# Tuning the lattice parameter c of LiNbO3 (R3c) by pressure

To determine the pressure that gives LiNbO3 (R3c) a lattice parameter c of 13.7227 Å (within 0.0090 Å), I performed calculations with PBEsol in VASP 6.6.1. Calculations are available only at the following settings: 0, 1.5, 3 and 6 GPa.

The run at 0 GPa, with which I began, gives 13.8139 Å. The search has so far produced a value that is too high. As pressure usually shortens the lattice parameters, the setting to try next is 1.5 GPa. Its result is 13.7682 Å. The straight line through the previous two results meets the target near 3.0 GPa. I chose 3 GPa as the closest setting and obtained 13.7239 Å. With this result inside the tolerance, no further runs are needed. The search took three runs.